### Tuning the density of Sr2NiIrO6 (I4/m) by pressure

Target: a density of 7.516 g/cm³ ± 0.030 g/cm³ for Sr2NiIrO6 (I4/m). Parameter varied: pressure. Method: PBE, VASP 6.6.1. No setting other than 0, 4, 8 and 12 GPa can be used in the runs.

An initial run at 0 GPa returns 6.964 g/cm³. At this stage the result is too low, and pressure raises the density. Setting 8 GPa is therefore run next. It gives 7.332 g/cm³. Estimate (straight line through the last two runs): about 12.0 GPa. Next run at 12 GPa, nearest available. Result: 7.497 g/cm³. This meets the target of 7.516 g/cm³ within the tolerance, and the search stops here.